This section determines the biaxial strain in the (10-10) plane for which InBAsP (P3m1) has a density of 5.006 g/cm³, with a tolerance of 0.010 g/cm³. The calculations were done with GPAW at the PBEsol level. Calculations are available only at the following settings: -1.6, -0.8, 0, +0.8 and +1.6 %.

The first run, at 0 %, gives 5.052 g/cm³. So far the value is too high. It is known that stretching a crystal usually lowers its density. The next setting is therefore +1.6 %, which gives 4.947 g/cm³.

A straight line through the last two runs reaches the target at about +0.70 %. The nearest available setting is +0.8 %, which gives 5.000 g/cm³. The result is within the tolerance, so no further runs are needed. Total: three runs.